Aim: a crystal among 13 crystals of space group P-42_1m with an elastic constant C44 of 94.9 GPa, within 2.0 GPa. Method: MACE-MPA-0 in MACE, one candidate at a time. From earlier calculations I already have the mean nearest-neighbour distance for every candidate:

```
candidate,mean nearest-neighbour distance (Å)
TaNbO4,2.0082
TiNbO4,2.0120
HfNbO4,2.0545
HfGeO4,1.9449
Y2Si3N4O3,1.8056
TiSiO4,1.8173
SnSiO4,1.8408
PtIrO4,1.9895
TaVO4,1.9838
TiRuO4,1.9689
RuPbO4,2.0131
TiTaO4,1.9911
HfVO4,1.9597
```

Among crystals of space group P-42_1m, a larger mean nearest-neighbour distance has mostly gone with a lower elastic constant C44 in earlier results. I let this guide my choice.

My first calculation is for TaVO4. It gives 84.1 GPa.

Since the result falls short of the target, I choose HfVO4, with a smaller mean nearest-neighbour distance of 1.9597 Å. It yields 89.3 GPa.

Linear estimate from the last two results: the target at a mean nearest-neighbour distance near 1.9337 Å. The closest remaining candidate is HfGeO4, with 1.9449 Å, and it yields 103.4 GPa.

After three runs I end the search here. By the results so far and the rule I followed, the mean nearest-neighbour distance of the wanted crystal should lie between 1.9449 Å and 1.9597 Å. None of the remaining candidates has a value in that range. The nearest I came was 89.3 GPa, for HfVO4.